Calculations with MACE-MPA-0 in MACE 0.3.16 are used to find the biaxial strain in the (110) plane at which IrRuO4 (P-42_1m) has a density of 9.3 g/cm³, to within 0.1 g/cm³. At settings other than -3, -1.5, 0, +1.5 and +3 %, no runs could be done.

At 0 %, the first calculation gives 9.0 g/cm³. Up to this point the value was too low. It is known that stretching a crystal usually lowers its density, so the search moved to -1.5 % and obtained 9.1 g/cm³. A straight line through the last two runs reaches the target at about -4.5 %. The nearest available setting is -3 %, which gives 9.3 g/cm³. The result lies close enough to 9.3 g/cm³ to count as a match, and the search stopped here.

The table below lists all runs described above, in the order in which they were made.

```
strain (%),density (g/cm³)
0,9.0
-1.5,9.1
-3,9.3
```